The search covers 11 crystals that contain zirconium, with a density of states near the Fermi level of 0.527 states/eV per atom, within 0.040 states/eV per atom, as the aim. One candidate at a time is calculated with LDA in GPAW 26.7.0.

The table below lists the volume per atom of every candidate, taken from earlier calculations.

| candidate | structure | volume per atom (Å³) |
|---|---|---|
| Zr2TaC3 | P-3m1 | 11.79 |
| ZrHfC2 | R-3m | 12.22 |
| Zr3Au | Pm-3n | 19.65 |
| ZrTa2 | I4/mmm | 18.57 |
| ZrHfC2 | I4_1/amd | 12.21 |
| ZrGaIr4 | F-43m | 15.76 |
| ZrSi | Cmmm | 17.06 |
| ZrSiGe2 | P-4m2 | 23.84 |
| ZrS | P4/nmm | 16.83 |
| ZrNi2Sn | Heusler | 14.61 |
| ZrSi2 | Fddd | 15.91 |

Among crystals that contain zirconium, a larger volume per atom has mostly come with a higher density of states near the Fermi level in earlier results, which guides the selection. Starting with ZrGaIr4, the result is 0.969 states/eV per atom. Too high. Moving to a smaller volume per atom, the next candidate is Zr2TaC3 (11.79 Å³), which gives 0.252 states/eV per atom. A straight line through the two latest results suggests a volume per atom near 13.31 Å³. The remaining crystal closest to it is ZrHfC2 (R-3m) (12.22 Å³), with a result of 0.147 states/eV per atom. Contrary to the rule of thumb, ZrHfC2 (R-3m) lies further from the target, which shows that the volume per atom does not decide alone. The search continues. Since the result is too low, ZrNi2Sn is taken next, with its larger volume per atom of 14.61 Å³. It gives 0.549 states/eV per atom. This crystal matches the target, and the search ends here.